### Screening crystals of space group P3m1 for a specified mean nearest-neighbour distance

The task is to find, among 13 crystals of space group P3m1, a crystal with a mean nearest-neighbour distance of 1.92 Å within 0.03 Å. We use PET-OMAD-S in UPET 0.3.1 and treat the candidates one by one. Before any calculation, we have the mean atomic mass of every candidate, as follows.

| candidate | mean atomic mass (u) |
|---|---|
| Ti3Nb2W3N8 | 62.1 |
| Al2InN3 | 35.1 |
| BeCd2Te2Se | 94.7 |
| Al4AsN3 | 28.1 |
| Ru3Mo | 99.8 |
| Ga3SbP2 | 65.5 |
| MgCdS2 | 50.2 |
| InAg4Au2Sn | 132.4 |
| BaGaSnH | 81.7 |
| AlNiCu | 49.7 |
| Mg2HgPbSe4 | 96.5 |
| Si3GeSnC3 | 39.0 |
| ZnPb2SeS2 | 103.8 |

Earlier results for crystals of space group P3m1 show that those with a higher mean atomic mass mostly have a larger mean nearest-neighbour distance. This guides the choice of candidates.

We take AlNiCu first and obtain a mean nearest-neighbour distance of 2.45 Å. This result is too high, so we turn to a crystal with a lower mean atomic mass: Al2InN3, whose mean atomic mass is 35.1 u. It gives 1.92 Å. The crystal therefore satisfies the condition, and the search stops here.